### Tuning the minimum direct gap of GaInO3 (Cmc2_1) by strain along [100] under uniaxial stress

We looked for the strain along [100] under uniaxial stress at which the minimum direct gap of GaInO3 (Cmc2_1) comes to 1.554 eV, allowing a tolerance of 0.006 eV. Each run used LDA in GPAW. Be aware that the structures were not relaxed with the same method. The relaxation was done earlier with r2SCAN+D3(BJ). Bear in mind that we can only look at -1.5, -0.75, 0, +0.75 and +1.5 %, since those are the settings for which runs can be done here.

A first calculation at −0.75 % yields 1.653 eV.

The result lies above the target. To learn which way to move, a second run was made at −1.5 %, and it gives 1.683 eV.

From the last two runs, a linear estimate places the target at about +1.72 %. At +1.5 %, the closest available setting, the result is 1.556 eV.

This is within the tolerance of the target, so the search stops here after three runs.